The pressure at which the mean nearest-neighbour distance of AlCo (CsCl type) reaches 2.4339 Å, within 0.0020 Å, is sought. It is determined by calculations with CHGNet 0.3.0 in the chgnet package. Calculations are available only at the settings 0, 3, 6 and 9 GPa.

The search is begun at 0 GPa, where 2.4718 Å is found. The current value being too high, the next setting is taken on the side indicated by the fact that pressure usually brings the atoms closer together. At 6 GPa, 2.4447 Å is found. On a straight line through the last two results the target lies near 8.4 GPa. This is approximated by 9 GPa, which gives 2.4348 Å. The tolerance is met, and no further runs are needed. In all, three runs were made.